# Finding the biaxial strain in the (010) plane that gives TiWMo2Te8 (Pm) a chosen density

At which biaxial strain in the (010) plane does the density of TiWMo2Te8 (Pm) come to 8.094 g/cm³, within 0.020 g/cm³? We answer this with PBE+D3(BJ) calculations in VASP 6.6.1. Only the following settings can be computed: 0, +1.5, +3 and +4.5 %.

A run at +3 % comes first. It returns 7.939 g/cm³.
The value so far is too low. We know that stretching a crystal usually lowers its density. The next setting is therefore +1.5 %. It gives 8.103 g/cm³.
This matches the target of 8.094 g/cm³ within the tolerance. The search ends after two runs.